A search among crystals that contain oxygen for a given density

Which of 13 crystals that contain oxygen reaches a density of 5.480 g/cm³, within 0.100 g/cm³? Each candidate is calculated in turn with r2SCAN in the unnamed plane-wave code. The table gives the known mean atomic mass of each candidate.

| candidate | structure | mean atomic mass (u) |
|---|---|---|
| GdY3Al4O12 | Pm | 36.2 |
| La2TiInO6 | R-3 | 53.7 |
| Ba2TaRuO6 | P4/mmm | 65.3 |
| Ba2CaWO6 | I4/m | 59.5 |
| Ca2Ni2O5 | P4/mmm | 30.8 |
| WMoO6 | P4cc | 47.0 |
| Rh2WO6 | P4_2/mnm | 54.0 |
| Ba2ZrNbO6 | Fm-3m | 55.5 |
| LaLuO3 | P-6m2 | 72.4 |
| ZrHf2SnO8 | Cm | 57.9 |
| WPbO4 | I4_1/a | 75.8 |
| Ba3Ca3InBiO2 | P-4m2 | 88.8 |
| Cr2CoO4 | spinel | 32.4 |

Since earlier results for crystals that contain oxygen mostly pair a higher mean atomic mass with a higher density, the search is steered accordingly.

1. The first candidate is ZrHf2SnO8, with a density of 6.851 g/cm³.
2. Since the result is too high, GdY3Al4O12 is taken next, with its lower mean atomic mass of 36.2 u. It gives 5.876 g/cm³.
3. Since the result lies above the target, the next candidate should have a lower mean atomic mass. The choice is Ca2Ni2O5 (30.8 u), giving 4.643 g/cm³.
4. A straight line through the last two results puts the target at a mean atomic mass of about 34.5 u. Of the crystals left, Cr2CoO4 comes nearest, at 32.4 u, and gives 5.184 g/cm³.

No untried candidate has a mean atomic mass between 32.4 u and 36.2 u, the interval indicated by the results and by the rule guiding the search. The search therefore stops, with the 5.184 g/cm³ of Cr2CoO4 as the nearest result.